Finding a match for a given volume per atom in crystals that contain tungsten

Task: find which of 8 crystals that contain tungsten has a volume per atom of 13.82 Å³, within 0.20 Å³. The volume per atom is calculated for one candidate at a time, with r2SCAN in VASP. The mean atomic mass of each candidate is already known:

<table>
<tr><th>candidate</th><th>mean atomic mass (u)</th></tr>
<tr><td>HfTi2WO8 (Imm2)</td><td>48.84</td></tr>
<tr><td>HfW2Si6 (C222)</td><td>79.41</td></tr>
<tr><td>CoNi2W2Si4 (P3m1)</td><td>72.93</td></tr>
<tr><td>ZrWSn2Se8 (C2/m)</td><td>95.35</td></tr>
<tr><td>WMo6C7 (P-6m2)</td><td>60.26</td></tr>
<tr><td>NbPdW2Si5 (Cm)</td><td>78.60</td></tr>
<tr><td>W2Mo (Cmme)</td><td>154.54</td></tr>
<tr><td>HfWC2 (P4/mmm)</td><td>96.59</td></tr>
</table>

For crystals that contain tungsten, earlier results show a trend: those with a higher mean atomic mass mostly have a larger volume per atom. The search uses this.

HfW2Si6 is calculated first and gives 14.15 Å³. Too high. We choose CoNi2W2Si4, with a lower mean atomic mass of 72.93 u. It gives 13.89 Å³. This is the crystal in question, and the search is done.